### Finding the biaxial strain in the (001) plane at which SiGe2Sn3N8 (Pm) reaches a target strain normal to the plane

Here is how I found the biaxial strain in the (001) plane at which SiGe2Sn3N8 (Pm) has a strain normal to the plane of 1.05 %, to within 0.20 %. All runs were done with PBEsol in VASP. Runs are possible only at -2, -1, +1 and +2 %, so that is the set of settings to choose from.

The first setting was +1 %, with a result of -1.02 %.

The value so far was too low, and since a crystal that is stretched in a plane usually gets thinner across it, the next setting had to lie on the side that corrects this. I chose -1 %, which gave 1.10 %.

Since this lies within the tolerance, the search was complete after two runs.